Using LDA in Quantum ESPRESSO 7.5, we determine the strain along [110] under uniaxial stress at which Ba2ZrTiO6 (Fm-3m) attains a volume per atom of 13.17 Å³, to within 0.01 Å³. We compute this quantity only at -1.5, -1, -0.5 and 0 %.

Starting at 0 %, we obtain a value of 13.24 Å³.

Because stretching a crystal usually gives it more volume and the present value is too high, we choose -1 % as the next setting. It gives 13.17 Å³. This run satisfies the tolerance and completes the search.